# Finding the pressure that gives Ta2O5 (I4/mmm) the band gap we want

So, for Ta2O5 (I4/mmm): which pressure brings its band gap to 1.79 eV, to within 0.01 eV? We'll work it out with PBE, using Quantum ESPRESSO. The runs are limited to 0, 2.5, 5 and 10 GPa, with nothing in between.

Our first run is at 0 GPa, and it comes out at 1.74 eV. Here the first run already used the outermost setting and landed too low. With only one side left to try, we take 5 GPa, and the result is 1.84 eV. The linear estimate from the last two runs puts the target at about 2.5 GPa. At 2.5 GPa, the nearest option, we get 1.79 eV. So we're within the tolerance, and that ends the search.